At which share of C replaced by B does the lattice parameter c of Si2C3 (I-4m2) reach 21.88 Å, within 0.05 Å? Calculations with PET-OMat-S in UPET 0.3.1 answer this. The available settings are 0, 3.33, 8.33 and 16.67 %, and no other values can be run.

A first run is made at 0 %, and it gives 21.44 Å. Next comes 8.33 %, which gives 21.89 Å. It is chosen because the first run, made at the extreme setting, gave a value that was too low, so only settings on the opposite side are left to try. The result at 8.33 %, 21.89 Å, lies close enough to 21.88 Å. The search ends here. If we interpolate between the runs, exactly 21.88 Å corresponds to about 8.14 %.